Search among films with (100) faces that contain oxygen for a specified ionisation energy

The aim is to identify, among 10 films with (100) faces that contain oxygen, one whose ionisation energy equals 9.6 eV within 0.2 eV. Each candidate is calculated separately in VASP 6.6.1 using LDA. The structural parameters on which these values rest were obtained in an earlier relaxation with PBE. The table below shows the band gap of each candidate, as obtained in earlier calculations.

\begin{tabular}{lrrr}
\hline
candidate & crystal structure & film & band gap (eV) \\
\hline
NaAuO2(100) & C2/m & 11.9 Å & 0.78 \\
CO2(100) & P4\_12\_12 & 8.2 Å & 4.93 \\
La4Y2O9(100) & C2/m & 13.5 Å & 1.65 \\
MgZnO2(100) & Pmn2\_1 & 9.9 Å & 2.02 \\
Na4ZrCO6(100) & C2 & 4.7 Å & 2.54 \\
TaSi2BiO8(100) & I-4m2 & 10.3 Å & 2.26 \\
ZrO2(100) & P4\_2/nmc & 5.4 Å & 2.59 \\
LiGeBO4(100) & I-4 & 11.4 Å & 3.31 \\
ScGaO3(100) & C2/m & 12.7 Å & 3.30 \\
SiO2(100) & P4\_32\_12 & 5.1 Å & 5.44 \\
\hline
\end{tabular}

Among films with (100) faces that contain oxygen, earlier results indicate that a larger band gap mostly goes with a higher ionisation energy. The choice of candidates follows this trend.

For the first candidate, LiGeBO4(100), the calculation yields 7.5 eV.

This lies below the target. With its larger band gap of 4.93 eV, CO2(100) is calculated next and gives 9.7 eV.

This lies within the tolerance around the target of 9.6 eV, so this crystal is the one sought. The search required two runs.